Adjusting share of Cu replaced by Ag to reach a target density for CuRu (R-3m)

Using GPAW with PBEsol, we determined which share of Cu replaced by Ag brings the density of CuRu (R-3m) to 10.87 g/cm³, allowing a deviation of 0.04 g/cm³. Runs are available at 0, 25, 50, 75 and 100 % and at no other settings.

The first run, at 100 %, gives 11.70 g/cm³. Since the first run was made at an extreme setting and the value obtained was too high, the remaining settings all lie on one side. Of these, 50 % is the next, and it gives 11.29 g/cm³. The last step went in the right direction but not far enough, so the next run was made further on, at 25 %. It gives 11.07 g/cm³. The last two values, joined by a straight line, point to about 2 %. Since 0 % is the closest available setting, it was used next and gives 10.84 g/cm³. As this falls within the tolerance, the search stops, having taken four runs in total.